## Searching crystals of space group R3 for a target formation energy

We search among 14 crystals of space group R3 for one with a formation energy of -2.4391 eV/atom within 0.1000 eV/atom, computing one candidate at a time with LDA in VASP 6.6.1. The following table gives the mean nearest-neighbour distance of the candidates, as obtained in earlier calculations.

```
candidate   mean nearest-neighbour distance (Å)
LaScAlBiO6                                 2.01
Si11Sn                                     2.36
ScAlGaInO6                                 1.95
Si7Sn                                      2.37
TiPbBi2O6                                  2.08
Ni4Si3Ge                                   2.35
Mg2ZrGeO6                                  1.94
Lu2TiGeO6                                  1.98
Zn6TeSe5                                   2.43
HfTiMn2O6                                  1.97
Co3RuSi3Ge                                 2.32
Mg2SiGeO6                                  1.84
YIn3O6                                     2.13
Fe4Si3C                                    2.06
```

The choice follows a trend seen in earlier results for crystals of space group R3. Those with a larger mean nearest-neighbour distance mostly also have a higher formation energy. The first candidate is ScAlGaInO6, and its formation energy comes out as -2.8604 eV/atom. The result lies below the target. We move to a larger mean nearest-neighbour distance and choose LaScAlBiO6 (2.01 Å), which yields -3.2221 eV/atom. The rule of thumb fails for LaScAlBiO6, so more than the mean nearest-neighbour distance matters here. We go on with the search. To raise the result, we pick YIn3O6, whose mean nearest-neighbour distance is larger at 2.13 Å. The calculation gives -2.4179 eV/atom. The result lies within the tolerance. We take this crystal as the answer and end the search.